For Si3Ge2SnN8 (Pm), the question was at which biaxial strain in the (001) plane its mean nearest-neighbour distance would equal 1.780 Å, within 0.001 Å. It was answered with PBEsol calculations run in VASP 6.6.1. Only -2.4, -1.2, 0, +1.2 and +2.4 % were available as settings for the runs.

The first run, at 0 %, gave 1.776 Å.

The value so far was too low. Since stretching a crystal usually moves its atoms apart, the next run used +1.2 %, which gave 1.781 Å.

The result matched the target of 1.780 Å within the tolerance, and no further runs were made.

Interpolating between the runs put exactly 1.780 Å at about +0.96 %.